**Finding the biaxial strain in the (001) plane that gives LaNbO4 (C2/c) a chosen minimum direct gap**

The aim is to find the biaxial strain in the (001) plane at which the minimum direct gap of LaNbO4 (C2/c) reaches 3.772 eV, within 0.020 eV. Calculations with PBE in Quantum ESPRESSO 7.5 answer this. Structural relaxation preceded these calculations and was done with PBEsol. Only the settings -1.5, 0, +1.5 and +3 % are accessible in the calculations.

The search begins at 0 %, which gives 3.860 eV. This value is too high. A single run does not show which way to go, so a second run is made at +3 %. It gives 4.096 eV. Following a straight line through the two latest results, the target should lie near -1.1 %. The run is made at -1.5 % and yields 3.773 eV. The target was 3.772 eV, and this result lies within the tolerance. The search therefore ends.